### Finding the pressure at which CuSe (P6_3/mmc) reaches a target lattice parameter c

At what pressure is the lattice parameter c of CuSe (P6_3/mmc) equal to 16.63 Å, within 0.07 Å? We answer with PET-OMAD-S runs in UPET 0.3.1. The available settings are limited to 0, 2.5, 5 and 10 GPa.

A first run at 0 GPa yields 17.18 Å. The value is too high. We know that pressure usually shortens the lattice parameters, so 2.5 GPa is the setting to try, and it yields 16.95 Å.

Drawing a straight line through the last two points puts the target near 6.0 GPa. We run the nearest setting, 5 GPa, and get 16.76 Å. The last step pointed the right way but stopped short. At 10 GPa, further on, the result is 16.43 Å. Result: no setting found. The neighbours 5 GPa and 10 GPa bracket 16.63 Å, both outside the tolerance, and 5 GPa comes closer, at 16.76 Å. Interpolating linearly, 16.63 Å would be reached at about 7.0 GPa.